### Searching crystals that contain molybdenum for a wanted formation energy

Our task is to find, among 15 crystals that contain molybdenum, a crystal whose formation energy is -0.73 eV/atom, within 0.04 eV/atom. We use r2SCAN+D3(BJ) in GPAW 26.7.0 and calculate one candidate after another. The mean atomic mass is already known for every candidate. Here it is:

```
candidate          mean atomic mass (u)
TaMoSe2S2 (P2/m)                  83.16
MoS2 (R3m)                        53.36
TaMo3Se8 (Pmm2)                   91.71
MoO2 (I4_1/amd)                   42.65
TaWMoS6 (Cm)                      72.57
VReMo2S8 (Pmm2)                   57.13
Mo3TeSe5 (Cm)                     90.03
NbWMo2Se8 (Pmm2)                  91.70
Nb2Mo2SeS7 (P3m1)                 56.76
W3MoTe5Se3 (Pm)                  126.87
MoO2 (P-3m1)                      42.65
MoSeS (P-3m1)                     68.99
TaMoS4 (P-3m1)                    67.52
NbMoS4 (Cm)                       52.85
MoS2 (P6_3/mmc)                   53.36
```

To choose well, we use what earlier results show for crystals that contain molybdenum, namely that a higher mean atomic mass mostly comes with a higher formation energy.

For Nb2Mo2SeS7, the first one we try, the formation energy is -1.12 eV/atom. Too low. So we look for a higher mean atomic mass and choose TaMoSe2S2, at 83.16 u. Its result is -1.00 eV/atom. We are below the target, which points to a higher mean atomic mass. The next candidate is TaMo3Se8, with a mean atomic mass of 91.71 u, and it gives -0.80 eV/atom. Since the result is too low, the next candidate should have a higher mean atomic mass. We take W3MoTe5Se3 (126.87 u) and get -0.33 eV/atom. This search ends without finding the crystal we wanted. According to the results so far and the rule we used to choose candidates, its mean atomic mass should lie between 91.71 u and 126.87 u. None of the untried candidates has a mean atomic mass in that range. Over all four runs, the closest result was the one for TaMo3Se8, at -0.80 eV/atom.